**Which pressure gives Sb (R-3m) the mean nearest-neighbour distance we want**

What pressure puts the mean nearest-neighbour distance of Sb (R-3m) at 2.9038 Å? Within 0.0010 Å is good enough. We try settings one by one with PET-MAD-S 1.6 in UPET 0.3.1. The choices are 0, 0.5, 1 and 2 GPa. Those are the only settings we can run.

At 0 GPa, the result is 2.9156 Å. That's our starting point. Our value is too high. Because pressure usually brings the atoms closer together, the next step is 0.5 GPa. It gives 2.9097 Å. The straight line through the last two results reaches the target near 1.00 GPa. So next is 1 GPa, the closest we have. That gives 2.9041 Å. This one is within the tolerance. So we are finished. It took three runs.